Here the goal is a volume per atom of 12.821 Å³, to within 0.100 Å³, among 10 crystals that contain tantalum. I did the calculations one by one with SevenNet-0 in SevenNet. I started from the mean atomic mass, which is known for all candidates:

\begin{tabular}{lr}
\hline
candidate & mean atomic mass (u) \\
\hline
YTaN2F2 (P-4m2) & 56.0 \\
LaTaO4 (P2\_1/c) & 64.0 \\
MgTa2O6 (P4\_2/mnm) & 53.6 \\
TaAlGe2O8 (I-4m2) & 40.1 \\
Ta2PdO6 (Cmmm) & 62.7 \\
Ca2ScTaO6 (P4/mmm) & 40.2 \\
Sr2TaInO6 (Fm-3m) & 56.7 \\
TaCd3 (Cu3Au type) & 129.5 \\
TaAlO4 (I4\_1md) & 45.3 \\
KNaTa2O6 (Amm2) & 52.0 \\
\hline
\end{tabular}

I chose the next candidate using a trend from earlier results: for crystals that contain tantalum, a higher mean atomic mass mostly means a larger volume per atom.

The first run, on TaAlGe2O8, gives 10.783 Å³. To bring the value up, Sr2TaInO6 is chosen for its higher mean atomic mass (56.7 u). Result: 14.090 Å³. Fitting a straight line to the last two results, the target should be at a mean atomic mass of roughly 50.3 u. The closest remaining candidate is KNaTa2O6 (52.0 u), which gives 12.861 Å³. KNaTa2O6 comes out at 12.861 Å³, on target. In total I needed three runs.